Target strain normal to the plane for AlGa3SbAs2P (Pm): a search over biaxial strain in the (001) plane

The aim is to find the biaxial strain in the (001) plane at which AlGa3SbAs2P (Pm) has a strain normal to the plane of 0.46 %, to within 0.08 %. I use PET-MAD-S 1.6+D3(BJ) in UPET 0.3.1. Runs are available at -1.5, -0.75, +0.75 and +1.5 % and at no other settings.

My first run is at -1.5 %. It gives 0.86 %.

So far the result is too high. Because a crystal that is stretched in a plane usually gets thinner across it, the next run used -0.75 %. It gives 0.42 %.

That is within the tolerance, so the search ends here.

An interpolation between the runs places exactly 0.46 % near -0.818 %.